At which pressure does the lattice parameter c of MnBr2 (C2/m) reach 5.81 Å, within 0.02 Å? Calculations with rev-vdW-DF2 in VASP answer this. Runs are possible at 0, 1.5, 3 and 4.5 GPa, and not at any setting in between.

The result of the first run, at 0 GPa, is 6.21 Å.

It is known that pressure usually shortens the lattice parameters. As the value obtained so far is too high, the search moves to 1.5 GPa, and the result there is 6.01 Å.

A straight line through the last two runs reaches the target at about 3.0 GPa. The nearest available setting is 3 GPa, which gives 5.89 Å.

A linear estimate from the last two results places the target near 4.0 GPa, so the next run is at 4.5 GPa, the closest setting. It gives 5.81 Å.

This is within the tolerance of the target, so the search ends after four runs.